Search over pressure for KCl (rock salt), target mean nearest-neighbour distance 2.9447 Å within 0.0200 Å, using optB88-vdW in SIESTA 5.4.2. The settings are limited to 0, 2, 4 and 8 GPa.

Start at 0 GPa, giving 3.1370 Å. The result so far is too high, and pressure usually brings the atoms closer together. 4 GPa is therefore next and gives 2.9932 Å.

Not yet there, so further on to 8 GPa: 2.9062 Å. No match. The target of 2.9447 Å sits between the results for the adjacent settings 4 GPa and 8 GPa, both outside tolerance. 8 GPa is closest with 2.9062 Å. A straight line between the two results meets the target at roughly 6.2 GPa.